We are looking for a crystal among 12 crystals that contain nitrogen whose bulk modulus is 242.8 GPa, to within 10.0 GPa. Each candidate is calculated with PET-OMat-S in UPET, one after the other.

Earlier calculations already give the volume per atom for every candidate. These values are collected here.

```
candidate           volume per atom (Å³)
GaIn3Sb3N (Pm)                      28.7
Zr2HfTiN4 (Cm)                      11.5
ZnGa6SiN8 (P-42m)                   11.5
WMo5N6 (C2/m)                       10.1
Hf2SiN4 (Imma)                      11.7
Na2AgN (P4/mmm)                     24.1
AlGaIn4N6 (Cm)                      14.3
AlGa2In9N12 (P31m)                  14.9
TaNbCN (R-3m)                       11.2
YSc3In2N6 (Pmm2)                    12.6
Al3GaIn2N6 (Cm)                     12.4
VBrN (Cmmm)                         15.2
```

We let earlier results guide the search. For crystals that contain nitrogen, those with a larger volume per atom have mostly shown a lower bulk modulus. The search begins with AlGa2In9N12, with a bulk modulus of 127.7 GPa. Since the value is too low, we picked WMo5N6, which has a smaller volume per atom of 10.1 Å³. The result is 347.8 GPa. The last two results define a straight line that reaches the target at a volume per atom of about 12.4 Å³. Among those left, Al3GaIn2N6 is closest (12.4 Å³), and its result is 158.8 GPa. This falls short of the target. A candidate with a smaller volume per atom is needed, and Zr2HfTiN4, with a volume per atom of 11.5 Å³, gives 238.5 GPa. This crystal is the one we were looking for, so the search stops here.